The task is to find a pressure for Al4C3 (R-3m). At that pressure, the lattice parameter a should be 3.251 Å, within 0.004 Å. Calculations with PBEsol in Quantum ESPRESSO 7.5 answer this. The settings at which a calculation may be performed are restricted to 0, 4, 8, 12 and 16 GPa.

The first result is 3.337 Å. It comes from the run at 0 GPa. So far the result was too high. It is known that pressure usually shortens the lattice parameters. That pointed to 8 GPa as the next setting. The run gave 3.290 Å. A linear estimate from the last two runs points to about 14.6 GPa. The run at 16 GPa is the nearest possible. Its value is 3.249 Å. The target is 3.251 Å, and this is within the tolerance. We stop here.

The next table gathers the runs. Each row is one run, in the order it was made.

| pressure (GPa) | a (Å) |
|---|---|
| 0 | 3.337 |
| 8 | 3.290 |
| 16 | 3.249 |